### Screening crystals that contain ruthenium by maximum atomic spin moment

Using LDA in Quantum ESPRESSO, we calculate the maximum atomic spin moment of candidates from a set of 15 crystals that contain ruthenium, one at a time, until one lies within 0.1 μB of 1.0 μB. All structures used here were first relaxed with PBE.

From earlier calculations we already know the density of states near the Fermi level of every candidate. The values are collected here:

```
candidate   structure  DOS within 0.2 eV of the Fermi level (states/eV per atom)
Sr2NbRuO6      P4/mmm                                                        0.4
Ba2NbRuO6      P4/mmm                                                        0.4
CoRu             C2/m                                                        1.3
Fe5Pt2Ru         Cmmm                                                        1.5
SrRuO3         I4/mcm                                                        0.7
NiPt2RuSi4         Pm                                                        0.4
RuWCN            Pmm2                                                        0.8
Tl3RuF6         Fm-3m                                                        0.7
TiRuO4           Cmmm                                                        0.6
BaRu2PbO6        Imm2                                                        0.7
SrRu2PbO6       I-42m                                                        0.7
BaSrRu2O6        Imm2                                                        0.7
BaRu2PbO6       I-42m                                                        0.7
MnCoPtRu         P4mm                                                        1.2
CaRuO3         I4/mcm                                                        0.8
```

Among crystals that contain ruthenium, a higher density of states near the Fermi level mostly goes with a larger maximum atomic spin moment, according to earlier results. That helps us decide which candidate to try.

For TiRuO4, the first crystal we try, the result is 0.5 μB. Since the result is too low, the next candidate should have a higher density of states near the Fermi level. We take RuWCN (0.8 states/eV per atom) and get 0.0 μB. The result for RuWCN breaks the rule of thumb, a reminder that the density of states near the Fermi level is not the only factor. The search continues. To bring the result up, we choose CoRu, whose density of states near the Fermi level of 1.3 states/eV per atom is higher. Its result is 0.9 μB. With this result, the crystal we were after has been found.